**Selecting one of the crystals that contain barium by its mean nearest-neighbour distance**

A crystal with a mean nearest-neighbour distance of 2.90 Å, within 0.03 Å, is sought among 11 crystals that contain barium. One candidate at a time is calculated with PBEsol in the unnamed plane-wave code.

For all candidates, the mean atomic mass is known in advance, as listed below.

<table>
<tr><th>candidate</th><th>structure</th><th>mean atomic mass (u)</th></tr>
<tr><td>Ba2ZrHfO6</td><td>P4/mmm</td><td>64.04</td></tr>
<tr><td>Ba2Mn3As2O2</td><td>I-4m2</td><td>69.04</td></tr>
<tr><td>Ba2VAsO6</td><td>Amm2</td><td>49.65</td></tr>
<tr><td>Ba2TaGaO6</td><td>P4/mmm</td><td>62.13</td></tr>
<tr><td>Ba2CaNb3O9</td><td>Cmmm</td><td>49.16</td></tr>
<tr><td>BaSrCu2Ge6</td><td>Amm2</td><td>78.78</td></tr>
<tr><td>Ba3ZnO</td><td>Pm-3m</td><td>98.67</td></tr>
<tr><td>Ba2CaTi3O9</td><td>P-3m1</td><td>40.16</td></tr>
<tr><td>Ba2ScCu3O7</td><td>Pmmm</td><td>47.87</td></tr>
<tr><td>BaRu2P2</td><td>I4/mmm</td><td>80.28</td></tr>
<tr><td>BaMnSn2</td><td>I4/mmm</td><td>107.42</td></tr>
</table>

We rely on a trend found in earlier results for crystals that contain barium. A higher mean atomic mass there mostly comes with a larger mean nearest-neighbour distance. This trend informs which candidate to try. The first calculation, for BaSrCu2Ge6, gives 2.64 Å. The value lies below the target. The next choice is Ba3ZnO, with a higher mean atomic mass of 98.67 u. It gives 2.91 Å. The result agrees with the target of 2.90 Å within the tolerance. This crystal is the one looked for.